## Finding a crystal with a chosen band gap among crystals with the cubic perovskite structure

The task is to find, among 8 crystals with the cubic perovskite structure, one whose band gap is 6.2 eV to within 0.4 eV. Each candidate is calculated in turn with Hartree–Fock in the unnamed code.

The mean atomic mass of all candidates is known beforehand and is given in the table.

| candidate | mean atomic mass (u) |
|---|---|
| KZnF3 | 32.3 |
| KMgF3 | 24.1 |
| BaZrO3 | 55.3 |
| RbZnF3 | 41.6 |
| CsPbBr3 | 116.0 |
| CsPbI3 | 144.2 |
| BaSnO3 | 60.8 |
| LaAlO3 | 42.8 |

Among crystals with the cubic perovskite structure, a higher mean atomic mass has mostly gone with a smaller band gap in earlier results. This tells us where to look first.

The first candidate is CsPbBr3, and its band gap comes out as 7.0 eV. That is too high, so we turn to a crystal with a higher mean atomic mass: CsPbI3, with 144.2 u. It gives 6.3 eV. This result agrees with 6.2 eV within the tolerance, and the search ends with this crystal after two runs.